Using GPAW with PBEsol, we search for the strain along [010] under uniaxial stress at which the mean nearest-neighbour distance of Si2Ge3Sn (Imm2) equals 2.4258 Å, allowing 0.0010 Å. Runs can be performed at -3, -2, -1 and 0 %, but not at any intermediate setting.

We start at 0 %, which gives 2.4353 Å.

The result so far is too high. Since stretching a crystal usually moves its atoms apart, we move to -1 %, which gives 2.4283 Å.

Going further in the same direction, to -2 %, yields 2.4215 Å.

The search ends without a match. Results for -2 % and -1 %, two adjacent settings, enclose 2.4258 Å but both miss the tolerance. We report -1 %, at 2.4283 Å, as the closest, and estimate from a straight line that the target would be reached at about -1.4 %.